Goal: among 14 crystals that contain scandium, find one with an effective electron mass of 0.239 mₑ (tolerance 0.050 mₑ). Each candidate is calculated separately in VASP at the PBEsol level.

The table below gives the band gap of the candidates as found in earlier calculations.

| candidate | band gap (eV) |
|---|---|
| Sc5In3N8 (P3m1) | 0.9 |
| ScInN2 (Pmmn) | 1.7 |
| Sc2Cl3F3 (P-6m2) | 2.1 |
| ScSbO4 (I4_1/amd) | 2.0 |
| LiScHf2O6 (Pmm2) | 3.4 |
| ScAlO3 (P3m1) | 3.5 |
| ScAl2In2N5 (I-4m2) | 1.1 |
| ScAlSi2O7 (C2) | 4.7 |
| Sc3AlGaBN6 (Cm) | 1.9 |
| YSc4Al4GaN10 (C2) | 0.9 |
| YScSi3N4O3 (Cmm2) | 2.5 |
| Sc3Ti2N3O4 (I-4m2) | 0.4 |
| Y3Sc2In3N8 (Cm) | 1.1 |
| Sc2AlN3 (R3) | 1.3 |

For crystals that contain scandium, earlier results link a larger band gap with a larger effective electron mass in most cases. Candidates are picked with this in mind.

For Y3Sc2In3N8, taken first, the effective electron mass is 0.375 mₑ. Since the value is too high, a crystal with a smaller band gap is chosen next. This is Sc5In3N8, with 0.9 eV, and it gives 0.192 mₑ. Done after two runs. Sc5In3N8 gives 0.192 mₑ, close enough to 0.239 mₑ.